For Co3NiRuSi10 (Cm), the pressure giving a volume per atom of 12.74 Å³, within 0.04 Å³, is located through PBEsol calculations in the unnamed plane-wave code. Runs are possible only at 0, 4, 8 and 12 GPa.

Run 1 is at 0 GPa: 13.01 Å³. The current value is too high, and pressure lowers the volume per atom. The search therefore moves to 8 GPa. The result there is 12.51 Å³. A straight line through the last two runs reaches the target near 4.3 GPa. The nearest available setting, 4 GPa, gives 12.74 Å³. With this result inside the tolerance, the search ends. It took three runs.